Identifying a crystal of suitable band gap among crystals that contain germanium

The task is to identify which of 17 crystals that contain germanium reaches a band gap of 3.123 eV within 0.100 eV. Calculations with PBEsol in SIESTA treat one candidate at a time. Before these calculations, all structures were relaxed with HSE06.

The table below lists each candidate together with its mean atomic mass, which is known beforehand.

| candidate | structure | mean atomic mass (u) |
|---|---|---|
| CdAg2GeS4 | Pmn2_1 | 66.1 |
| NbCoGe | half-Heusler | 74.8 |
| GeSiC2 | Cm | 31.2 |
| Nb2Co2SiGe | P-4m2 | 67.4 |
| Si3GeC2 | Cmc2_1 | 30.2 |
| Ge3PbTe4 | Pm | 116.9 |
| ZnCu2GeS4 | Ama2 | 49.2 |
| ZrTi2GeO8 | Cmmm | 32.3 |
| Ge3PbTe4 | R3m | 116.9 |
| Ge3N4 | P6_3/m | 39.1 |
| Si3Ge3N8 | C2 | 29.6 |
| ZnCu2GeS4 | Aem2 | 49.2 |
| Cd2Ag4GeSnS8 | Pm | 69.0 |
| Ca2GeO4 | I4/mmm | 31.0 |
| Ge3PbTe4 | Cm | 116.9 |
| ZnCu2GeS4 | I-42m | 49.2 |
| Nb4Co4SiGe3 | P-43m | 71.1 |

Among crystals that contain germanium, a higher mean atomic mass mostly goes with a smaller value of band gap, according to earlier results. The search makes use of this.

First, ZnCu2GeS4 (I-42m) is calculated, giving a band gap of 0.688 eV.

To raise the value, the next candidate is Si3Ge3N8, with a lower mean atomic mass of 29.6 u. Its result is 3.121 eV.

With this result the search for a crystal matching 3.123 eV is complete.